Cd4Hg2Se5S (Cm): share of Hg replaced by Zn needed for a given lattice parameter c

Looking for the share of Hg replaced by Zn that gives Cd4Hg2Se5S (Cm) a lattice parameter c of 10.06 Å (within 0.01 Å). Using r2SCAN in the unnamed plane-wave code. The available settings are 0, 25, 50, 75 and 100 %. Nothing in between can be run.

Initial setting 50 %. Got 10.13 Å. Value too high so far. Direction unknown, so tried 100 %. Got 10.01 Å. From a straight line through the last two results: about 79 %. Nearest setting, 75 %, gives 10.06 Å. The result is within the tolerance. The search is finished after three runs.